Target Debye temperature 265 K, tolerance 10 K, among 10 crystals of three elements. Calculations one candidate at a time, PET-OMAD-S in UPET 0.3.1.

Candidates and their mean nearest-neighbour distance from prior calculations:

\begin{tabular}{lrr}
\hline
candidate & structure & mean nearest-neighbour distance (Å) \\
\hline
Ti3VSi8 & Pmm2 & 2.4740 \\
SiGe3Sn2 & P3m1 & 2.5368 \\
In3SbAs2 & Cm & 2.6659 \\
Al2Ru3Mo3 & R32 & 2.4864 \\
PdPtSn8 & C222 & 2.7818 \\
ZrZnIr2 & Heusler & 2.7123 \\
HfV3Si4 & Pm & 2.4509 \\
NiCuSn & I4/mmm & 2.5290 \\
Al5In2P7 & R3m & 2.3865 \\
GaHgSe2 & R-3m & 2.7150 \\
\hline
\end{tabular}

Earlier results for crystals of three elements show that a larger mean nearest-neighbour distance mostly goes with a lower Debye temperature. This guides the choice of the next candidate.

1. Run 1: GaHgSe2. Result 200 K.
2. Being below the target, this result points to a crystal with a smaller mean nearest-neighbour distance. In3SbAs2, whose mean nearest-neighbour distance is 2.6659 Å, gives 214 K.
3. Straight-line estimate: mean nearest-neighbour distance 2.4870 Å. Next: Al2Ru3Mo3, at 2.4864 Å. Result 441 K.
4. Since the value is above the target, SiGe3Sn2 follows, with its larger mean nearest-neighbour distance of 2.5368 Å. It gives 269 K.

The target was 265 K, and this crystal meets it. Search stopped after four runs.